Which of 12 crystals of three elements has a mean nearest-neighbour distance of 2.28 Å, within 0.03 Å? We calculate the mean nearest-neighbour distance with LDA in SIESTA, one candidate at a time.

For every candidate, the mean atomic mass is already known. It is given in the following table.

```
candidate         structure  mean atomic mass (u)
Li2InPb             Heusler                 83.97
Al6Ni5Rh             P4/mmm                 46.52
Cu6RhIr               P-6m2                 84.55
Si3GeO8                P3m1                 23.74
Hg3SeS2                P3m1                124.14
TiAlCu2                P4mm                 50.49
InBN2                 P-6m2                 38.41
SiSnN2                P-6m2                 43.70
Al2PtRh              P4/mmm                 87.99
CuPd5Sn6              P-3m1                108.99
SrSbO3     cubic perovskite                 51.48
In2CS                  P3m1                 68.43
```

For crystals of three elements, a higher mean atomic mass has mostly gone together with a larger mean nearest-neighbour distance in earlier results, and this helps us decide which candidate to try. The first candidate is Cu6RhIr, with a mean nearest-neighbour distance of 2.53 Å. That is too high. Moving to a lower mean atomic mass, we take SrSbO3, whose mean atomic mass is 51.48 u. Its result is 2.25 Å. The search ends here, as this crystal matches what we were looking for.